# On the share of N replaced by As at which BN (zinc blende) attains a set mean nearest-neighbour distance

At which share of N replaced by As does the mean nearest-neighbour distance of BN (zinc blende) come to 2.08 Å, within 0.03 Å? Calculations with r2SCAN, run in GPAW 26.7.0, are used to answer this. The available settings are limited to 0, 25, 50, 75 and 100 %.

At 25 %, the first result is 1.69 Å. The result falls short of the target. To learn the direction, a second run is made at 75 %. It gives 1.85 Å. The step went the right way and fell short, so 100 % is tried next. It gives 2.07 Å. The target is reached within the tolerance, and the search is stopped.